This section searches 12 lead-doped crystals for a substitution energy of 1.943 eV, with a tolerance of 0.060 eV. The substitution energy is calculated for each candidate in turn, with PBEsol in the unnamed plane-wave code.

For each candidate, the change in volume per atom is already known from earlier calculations:

```
candidate   crystal structure                      defect  change in volume (%)
Al3Pt2                  P-3m1  Pb-doped, cell of 45 atoms                 1.583
GaAlAs2                  P3m1  Pb-doped, cell of 48 atoms                 1.887
Ga2In2AsN3                R3m  Pb-doped, cell of 32 atoms                 1.510
FeNi3              Cu3Au type  Pb-doped, cell of 32 atoms                 3.773
GaIn2AsP2                  Cm  Pb-doped, cell of 36 atoms                 1.389
GaInSb2                   R3m  Pb-doped, cell of 32 atoms                 1.299
AlSb              zinc blende  Pb-doped, cell of 54 atoms                 1.266
FeCo                CsCl type  Pb-doped, cell of 32 atoms                 2.806
La2ScInO6              P2_1/c  Pb-doped, cell of 40 atoms                 1.970
Al                     I4/mmm  Pb-doped, cell of 36 atoms                 2.886
Au5Sn                     R32  Pb-doped, cell of 24 atoms                 0.936
InAgS2                  I-42d  Pb-doped, cell of 32 atoms                 1.401
```

In earlier results for lead-doped crystals, change in volume per atom and substitution energy have mostly risen together, a larger change in volume per atom going with a higher substitution energy. This helps decide which candidate to try.

Starting with Pb-doped InAgS2, the substitution energy comes out at 1.309 eV. The result is below the target. The next candidate, Pb-doped La2ScInO6, has a larger change in volume per atom of 1.970 % and gives 2.855 eV. On a straight line through the two latest results, the target corresponds to a change in volume per atom near 1.634 %. Next is Pb-doped Al3Pt2, the closest of those left at 1.583 %. It gives 2.409 eV. The result is above the target. The next candidate, Pb-doped Ga2In2AsN3, has a smaller change in volume per atom of 1.510 % and gives 1.962 eV. At 1.962 eV, Pb-doped Ga2In2AsN3 meets the target, and the search is complete after four runs.